I looked for a maximum zone-centre phonon frequency without LO shift of 448.8 cm⁻¹, within 10.0 cm⁻¹, among 12 crystals of two elements. Each candidate was calculated in turn, using PBE+D3(BJ) in GPAW.

The table lists the bulk modulus of every candidate. These values come from earlier calculations.

| candidate | structure | bulk modulus (GPa) |
|---|---|---|
| LiBr | rock salt | 31.73 |
| TiS3 | P2_1/m | 47.23 |
| AlP | zinc blende | 88.61 |
| NbS2 | CdI2 type | 53.46 |
| Bi2S3 | R-3m | 37.69 |
| ZrS2 | CdI2 type | 40.63 |
| HfTe2 | CdI2 type | 32.96 |
| GaSe | P-6m2 | 31.79 |
| Bi2Te3 | R-3m | 38.23 |
| LiCl | rock salt | 39.54 |
| WS2 | P6_3/mmc | 66.10 |
| HgSe | P3_221 | 32.05 |

I chose by bulk modulus. In earlier results for crystals of two elements, crystals with a higher bulk modulus mostly have a higher maximum zone-centre phonon frequency without LO shift. First up was Bi2Te3. The result was 140.9 cm⁻¹. That falls short. A crystal with a higher bulk modulus should help, so I ran AlP, whose bulk modulus is 88.61 GPa. It gave 442.9 cm⁻¹. This one fits, so I stopped here.